To find the biaxial strain in the (0001) plane at which MgCdSn2O6 (R3) attains a volume per atom of 12.670 Å³, within 0.030 Å³, we performed a series of PBE calculations with CP2K. Since runs are possible only at -2, -1, 0, +1 and +2 %, the answer is restricted to these values.

At 0 %, the initial run gives 12.839 Å³. It is known that stretching a crystal usually gives it more volume. As the current result was too high, this pointed to -1 % as the next setting, and the run there gave 12.681 Å³. The result is thus within the tolerance, and the search concluded after two runs in total.